I was looking for one among 12 crystals of four elements with a Young's modulus of 37.4 GPa, to within 9.0 GPa. Each candidate was calculated in turn in SevenNet 0.13.0 using SevenNet-l3i5+D3(BJ). Values of formation energy for all candidates were available from earlier calculations, as follows:

| candidate | formation energy (eV/atom) |
|---|---|
| ScGaCu2O4 (C2/m) | -1.847 |
| NbInGe2O8 (I-4m2) | -1.855 |
| HfZn2SiO6 (R3) | -2.406 |
| YSc2In2N5 (R3m) | -1.153 |
| Zn3AlGaO6 (R3m) | -1.904 |
| Hg3Sb2S2Cl8 (C2/m) | -0.768 |
| LaYTa2O8 (P2) | -3.294 |
| Sc2AlGaSe6 (Cm) | -1.123 |
| HfZn2SnO6 (Cm) | -2.134 |
| Ge3SnBi4O14 (R-3m) | -1.548 |
| Sc2GaInO6 (R3) | -2.661 |
| Cs2SnI3Cl3 (R3m) | -1.443 |

Among crystals of four elements, earlier results showed formation energy and Young's modulus mostly moving in opposite directions: a higher formation energy usually meant a lower Young's modulus. This guided the choice.

1. First I calculated Ge3SnBi4O14. Its Young's modulus was 190.0 GPa.
2. The result was above the target, so the next candidate needed a higher formation energy. I chose Hg3Sb2S2Cl8 (-0.768 eV/atom), which gave 25.1 GPa.
3. Joining the last two results with a straight line gave about -0.826 eV/atom for the formation energy needed. I picked Sc2AlGaSe6 (-1.123 eV/atom), the nearest one left, and got 52.5 GPa.

No untried candidate had a formation energy between -1.123 eV/atom and -0.768 eV/atom, which is where the results and the search rule placed the crystal we were after. I closed the search at that point. The closest value came from Hg3Sb2S2Cl8, at 25.1 GPa.